Selecting from crystals that contain lithium by bulk modulus

Runs with PET-OMAD-S in UPET 0.3.1 are used to find a crystal with a bulk modulus of 38.1 GPa, within 1.0 GPa. There are 12 crystals that contain lithium to choose from, and they are calculated one at a time. Previous calculations provide the volume per atom of all candidates. The table below lists them.

```
candidate          volume per atom (Å³)
Li2ZnSnS4 (I-42m)                 20.73
LiIn2Ru (Heusler)                 16.60
Li2Zn3Te4 (P-43m)                 25.98
LiMgAgSn (F-43m)                  18.28
Li4Ag2PbBi (R3m)                  18.58
Li2HgSnSe3S (Cm)                  24.76
LiHF2 (R-3m)                       8.47
NaLiGe2 (C2)                      20.14
LiBiSe2 (R-3m)                    23.34
Li2AlGaTe4 (I-4)                  29.37
LiBeP (P4/nmm)                    12.76
Li2ZnGe (F-43m)                   14.00
```

Within crystals that contain lithium, the bulk modulus is mostly lower where the volume per atom is larger. This rule from earlier results directs the search.

The search starts with LiBeP. The result is 58.7 GPa. This result is too high. A crystal with a larger volume per atom is therefore next. This is Li4Ag2PbBi, with a volume per atom of 18.58 Å³. It gives 43.5 GPa. The last two results define a straight line. It reaches the target at a volume per atom of about 20.65 Å³. Li2ZnSnS4 is nearest among those left, at 20.73 Å³, and it gives 43.7 GPa. The value for Li2ZnSnS4 moved away from the target. This shows that the volume per atom is only part of the picture. The search proceeds. Being above the target, this points to a larger volume per atom, so we try LiBiSe2 at 23.34 Å³. It yields 38.3 GPa. The tolerance is met. The search ends after four runs.